This section determines the strain along [100] under uniaxial stress for which SiGe (Cm) has a mean nearest-neighbour distance of 2.390 Å, with a tolerance of 0.002 Å. The calculations were done with UPET at the PET-OMat-S level. Only the settings -3, -1.5, 0, +1.5 and +3 % can be run.

Run 1 at 0 % gives 2.403 Å. The current result is too high. Since stretching a crystal usually moves its atoms apart, the next run uses −3 %, on the side this indicates. It gives 2.375 Å.

A linear estimate from the last two points puts the target near −1.4 %. The run at −1.5 %, the closest available setting, gives 2.389 Å. The result is within the tolerance, so no further runs are needed. Total: three runs.